# Finding a crystal with a wanted density among crystals that contain nitrogen

This part looks for a crystal among 10 crystals that contain nitrogen whose density is 5.1 g/cm³, with a tolerance of 0.2 g/cm³. Candidates are calculated one after the other with LDA, using CP2K.

The table below lists the known mean atomic mass for each of the candidates.

```
candidate          mean atomic mass (u)
Sc2GaInN4 (P2/m)                   41.3
TiMoN2 (P-6m2)                     43.0
Ga2InN3 (I4/mmm)                   49.4
AlB2N3 (C2/m)                      15.1
Sc2Al2GaN5 (R-3m)                  28.4
InBPN (P-6m2)                      42.7
ZnTe3N (C2/m)                      92.4
Ti2VMoN2 (Imm2)                    45.1
YAl4BN6 (P3m1)                     24.3
B4SbN3 (Pmm2)                      25.9
```

Earlier results for crystals that contain nitrogen show that those with a higher mean atomic mass mostly also have a higher density. This was used to guide the choice of candidates. For the first candidate, AlB2N3, the calculated density is 2.5 g/cm³. This is too low, so the next candidate has a higher mean atomic mass: Ti2VMoN2, with 45.1 u. It gives 6.6 g/cm³. A straight line through the two latest results points to a mean atomic mass near 34.1 u. The remaining candidate closest to this is Sc2Al2GaN5 (28.4 u). The calculation yields 5.0 g/cm³. With this value inside the tolerance, this crystal is the one that was looked for.